## Finding the biaxial strain in the (100) plane at which AlGa4N5 (I-4m2) reached a chosen mean nearest-neighbour distance

For AlGa4N5 (I-4m2), we looked for the biaxial strain in the (100) plane at which the mean nearest-neighbour distance was 1.9605 Å, give or take 0.0010 Å. We ran PBE in VASP 6.6.1 at one setting after another. We restricted ourselves to -1.5, -0.75, 0, +0.75 and +1.5 %, because no calculations could be carried out at any other setting.

Our first run was at 0 %. It gave 1.9503 Å.

We were too low at this stage. Since stretching a crystal usually moves its atoms apart, we moved to +0.75 %, on the side that should correct this. That run gave 1.9557 Å.

Using a linear estimate from the last two runs, we expected the target at about +1.42 %. The run at +1.5 %, the nearest available setting, gave 1.9604 Å.

Since this was close enough to the target of 1.9605 Å, no further runs were needed.